At which biaxial strain in the (001) plane does TiVW2O8 (Immm) reach a density of 7.655 g/cm³, within 0.030 g/cm³? We answer this with PBE calculations in the unnamed plane-wave code. Runs can only be done at -2.4, -1.2, 0, +1.2 and +2.4 %.

First, at +1.2 %: 7.372 g/cm³. So far the result is too low. Given that stretching a crystal usually lowers its density, -1.2 % is the natural next step, and it gives 7.671 g/cm³. This lies within the tolerance of the target, so the search ends after two runs.